To find which of 12 crystals that contain rhenium has a density within 0.4 g/cm³ of 10.4 g/cm³, I calculated the candidates in turn with PBE, using VASP 6.6.1.

For guidance I used the known mean atomic mass of each candidate, given in this table.

```
candidate,structure,mean atomic mass (u)
GaReSi,P4/nmm,94.7
InReS4,P4/mmm,71.5
PtReB,P4/mmm,130.7
Re2Te,Pnnm,166.7
ReBi,CsCl type,197.6
Re2Te,antifluorite,166.7
NbPdRe3,cubic perovskite,151.6
Au2ReO4,F-43m,92.0
KRe,P6/mmm,112.7
Hf3Re,Cu3Au type,180.4
ZnRe,CsCl type,125.8
ReSbN,P4/nmm,107.3
```

Among crystals that contain rhenium, a higher mean atomic mass has mostly gone with a higher density in earlier results. I let that steer which candidate to try.

I began with Re2Te (Pnnm) and found a density of 16.1 g/cm³. The result exceeded the target, and a candidate with a lower mean atomic mass was chosen, ReSbN at 107.3 u. This gave 10.6 g/cm³. So this is the crystal I was looking for, and I stopped after two runs.